Task: among 11 crystals that contain fluorine, find one whose band gap is 2.82 eV, within 0.30 eV. The band gap comes from LDA calculations in VASP, done one at a time. The crystal structures were relaxed beforehand with r2SCAN.

The table below gives the mean atomic mass of each candidate, known in advance.

```
candidate            structure  mean atomic mass (u)
Tl2SnPbF6               P4/mmm                    85
Ba2CdSe2F2               P-4m2                    83
NaMgF3                    Cmcm                    21
K3SiF7                  P4/mbm                    25
YOF                     P4/nmm                    41
CsRbPdBr5F                Imm2                    83
Sr2Ti2Bi2OF2            I4/mmm                    83
VCuCl2F                   P2/m                    41
Rb2NaAlF6                Fm-3m                    33
KCdF3         cubic perovskite                    42
SnPbF4                  C222_1                    67
```

Earlier results for crystals that contain fluorine show that those with a higher mean atomic mass mostly have a smaller band gap. This guides the choice of the next candidate.

CsRbPdBr5F is calculated first. The result is 0.53 eV. That is too low, so the next candidate has a lower mean atomic mass: SnPbF4, with 67 u. It gives 3.07 eV. The result meets the target value 2.82 eV. This crystal is the one sought, found after two runs.